The aim is to find, among 12 crystals of space group P4/mmm, one with a density of 18.6 g/cm³, give or take 0.4 g/cm³. Candidates are calculated one by one with PET-OMat-S in UPET.

For every candidate, the mean atomic mass is known in advance, as the table shows.

| candidate | mean atomic mass (u) |
|---|---|
| MgHgTeSe | 108 |
| MgPbSe2 | 97 |
| Ca2SeS | 48 |
| FeRu | 78 |
| NbGa2Ni9 | 63 |
| TaVRh2 | 109 |
| CaLa | 89 |
| NiPt2Re | 159 |
| MgZnSeS | 50 |
| GePbTeSe | 122 |
| Zn2AlPt3 | 124 |
| Ba2YNbO6 | 55 |

The choice is guided by a trend seen earlier for crystals of space group P4/mmm: those with a higher mean atomic mass tend to have a higher density.

First up is CaLa, which gives 3.8 g/cm³. That is too low, so a crystal with a higher mean atomic mass is next: NiPt2Re, whose mean atomic mass is 159 u. It gives 18.4 g/cm³. This is the crystal we were looking for, found after two runs.